To pin down the pressure at which Si (Ia-3) had a lattice parameter a of 6.6074 Å, within 0.0040 Å, a series of EDIP runs was made in LAMMPS. Only a fixed set of settings was available for the simulations: 0, 1.5, 3 and 4.5 GPa.

The search began at 0 GPa, which gave 6.6892 Å. The value so far was too high. Since pressure usually shortens the lattice parameters, the next run used 1.5 GPa, which gave 6.6617 Å.

Fitting a straight line to the last two runs gave an estimate of about 4.5 GPa. The closest available setting was 4.5 GPa, and it yielded 6.6075 Å. That settled it. The result lay within the tolerance, and three runs had been enough.